We seek the biaxial strain in the (100) plane at which YScIn2N4 (Cm) attains a strain normal to the plane of 1.17 % to within 0.10 %, determining it through LDA calculations in CP2K. Only the settings -2, -1, +1 and +2 % are accessible to the calculations, which restricts the comparison to these points.

Starting at -1 %, one obtains 0.59 %.
The result so far was too low, and since a crystal that is stretched in a plane usually gets thinner across it, the next run used -2 %, which gave 1.18 %.
This lies within the tolerance, and the search ended there.
Exactly 1.17 % would, by interpolation between the runs, be attained near -1.98 %.